# Which crystal to pick among crystals of space group P-3m1 that contain tellurium for a target elastic constant C33

This entry follows a search among 12 crystals of space group P-3m1 that contain tellurium for an elastic constant C33 of 42 GPa, to within 1 GPa. Each candidate was calculated in turn with rVV10 in the unnamed code.

The table lists the mean nearest-neighbour distance of the candidates, as obtained in earlier calculations.

| candidate | mean nearest-neighbour distance (Å) |
|---|---|
| VCrTe4 | 2.733 |
| Y2Ge2Te5 | 3.032 |
| ReTeSe | 2.622 |
| GeBi2Sb2Te7 | 3.100 |
| NbTeSe | 2.726 |
| Ge2Sb2Te5 | 3.046 |
| In2GeBi2Te7 | 3.056 |
| BiTe | 3.156 |
| Sc4GeTe7 | 2.921 |
| MoTeSe | 2.642 |
| PtTeSe | 2.665 |
| TaWTe4 | 2.802 |

Within crystals of space group P-3m1 that contain tellurium, the mean nearest-neighbour distance and the elastic constant C33 have mostly moved in opposite directions in earlier results: a larger mean nearest-neighbour distance, a lower elastic constant C33. That helps decide where to look. Starting with MoTeSe, the calculated elastic constant C33 is 52 GPa. The result lies above the target. We therefore moved to a larger mean nearest-neighbour distance and tried GeBi2Sb2Te7 (3.100 Å), which gives 47 GPa. Since the value is too high, the next candidate should have a larger mean nearest-neighbour distance. That is BiTe, at 3.156 Å, and it yields 43 GPa. That settles it. This crystal is the one looked for, after three runs in total.